Which biaxial strain in the (001) plane gives FeNi2Pt (Pmmm) a density of 12.70 g/cm³, within 0.02 g/cm³? This is found by calculation, with PBEsol in VASP. The available settings are -0.8, 0, +0.8 and +1.6 %, and no others.

First run at 0 %: the result is 12.82 g/cm³. So far the result is too high. It is known that stretching a crystal usually lowers its density. The search therefore moves to +1.6 %, which gives 12.60 g/cm³.

A straight line through the two latest points meets the target at roughly +0.87 %. Next is +0.8 %, the nearest available, giving 12.71 g/cm³. This is close enough, and the search ends.

The runs so far, listed in the order in which they were carried out.

| strain (%) | density (g/cm³) |
|---|---|
| 0 | 12.82 |
| 1.6 | 12.60 |
| 0.8 | 12.71 |